The question here is which biaxial strain in the (0001) plane brings the mean nearest-neighbour distance of TiS2 (CdI2 type) to 2.423 Å, within 0.002 Å. We answer it with PBE+D3(BJ) calculations in GPAW. The choice is limited to the settings that can actually be calculated, namely -3, -1.5, 0, +1.5 and +3 %.

The first run, at 0 %, gives 2.410 Å. Physics gives a clear hint here, since stretching a crystal usually moves its atoms apart. As the value so far is too low, the next step is +3 %, which yields 2.433 Å. The linear estimate from the last two runs is about +1.7 %. The nearest setting to that is +1.5 %, and the run there gives 2.422 Å. This meets the target of 2.423 Å within the tolerance, so no further runs are needed. In all, the search took three runs.